## WMoN2 (Imm2): transverse strain as controlled by strain along [100] under uniaxial stress

The aim is to find the strain along [100] under uniaxial stress at which WMoN2 (Imm2) has a transverse strain of -0.338 % (tolerance 0.040 %). Calculations were run with PBE in VASP. The available settings are limited to -2, -1, +1 and +2 %.

Starting at +2 %, the value obtained is -0.446 %. The value so far is too low. Since a crystal that is stretched in one direction usually shrinks across it, the next run used -1 %, which gave 0.237 %. As the target is bracketed by -1 % and +2 %, a calculation at the intermediate setting +1 % follows, giving -0.225 %. Between the neighbouring settings +1 % and +2 % the result passes through -0.338 %, but no available setting lands within the tolerance. The best is +2 %, which gave -0.446 %. By linear interpolation the target would be reached at about +1.5 %.